# Tuning the band gap of HfSnO4 (Cmmm) by adjusting the biaxial strain in the (001) plane

The question here is at which biaxial strain in the (001) plane the band gap of HfSnO4 (Cmmm) reaches 2.288 eV, within 0.010 eV. We answer it with PBEsol calculations in VASP 6.6.1. The available settings for this search are 0, +0.8, +1.6 and +2.4 %, so the answer has to be taken from these alone.

The first run, at +2.4 %, gives 2.089 eV. With the first run at the extreme setting and its value too low, there is no room to move outward. The search proceeds with +1.6 % and obtains 2.156 eV.

Based on a linear estimate through the last two runs, the target should lie at about +0.02 %. At 0 %, the nearest available setting, the result is 2.291 eV. This lies within the tolerance, which completes the search.